Matching a required degree of spin polarisation near the Fermi level within crystals that contain hafnium

The search covers 9 crystals that contain hafnium. Degree of spin polarisation near the Fermi level is calculated successively with WC in FLEUR until a value within 2 % of 27 % is found. Before the property calculations, each structure was relaxed with PBE.

Known values of mean atomic mass for all candidates:

\begin{tabular}{lr}
\hline
candidate & mean atomic mass (u) \\
\hline
ScHf2V (Pmm2) & 113 \\
Zr2HfVN4 (P4mm) & 58 \\
ZrHfCr2N4 (P2/m) & 54 \\
HfCr2AlN4 (P2/m) & 46 \\
Hf2TiMo (Heusler) & 125 \\
HfCrCN (P4/mmm) & 64 \\
Hf3VCN3 (Amm2) & 80 \\
HfV (CsCl type) & 115 \\
HfTiCr2N4 (P2/m) & 48 \\
\hline
\end{tabular}

Trend used for selection, valid for crystals that contain hafnium: a higher mean atomic mass usually goes with a lower degree of spin polarisation near the Fermi level, according to earlier results. The first candidate is ZrHfCr2N4. Its degree of spin polarisation near the Fermi level is 82 %. The value is too high. HfV, whose mean atomic mass is higher at 115 u, is calculated next and gives 27 %. This is the crystal being searched for, and the search ends.